At what pressure does the lattice parameter c of GaCuO2 (R-3m) come to 17.0493 Å, within 0.0060 Å? I answered this with PBEsol calculations in the unnamed plane-wave code. Only a fixed set of settings was available for the calculations, namely 0, 2.5, 5, 7.5 and 10 GPa, so the answer has to be one of these.

A first run was made at 0 GPa, and the result is 17.1099 Å. It is known that pressure usually shortens the lattice parameters. As the result up to this point was too high, this pointed towards 5 GPa, which gave 17.0465 Å. This is close enough to 17.0493 Å to meet the tolerance, and so the search ended.